This search looks for the biaxial strain in the (0001) plane that gives ZrWC2 (P-6m2) a density of 10.7 g/cm³, allowing 0.1 g/cm³. All runs are done in VASP with r2SCAN. Runs are possible only at the following settings: -1.2, 0, +1.2 and +2.4 %.

A first calculation at 0 % gives 10.5 g/cm³.

So far the result is too low. It is known that stretching a crystal usually lowers its density. The next setting is therefore -1.2 %, and it yields 10.8 g/cm³.

The result matches 10.7 g/cm³ within the tolerance. The search ends here.